### SiC (R3m): adjusting the pressure to obtain a set lattice parameter c

This search looked for the pressure that gave SiC (R3m) a lattice parameter c of 37.07 Å, within 0.02 Å. The lattice parameter c was calculated with Tersoff, using LAMMPS 22 Jul 2025. We were able to run the calculations at 0, 5, 10 and 20 GPa and at no other settings.

The first run, at 5 GPa, gave 36.82 Å. At this point the value was too low. From physics, pressure usually shortens the lattice parameters. Following this, 0 GPa was run next and gave 37.06 Å. As this was close enough to 37.07 Å, the search was finished.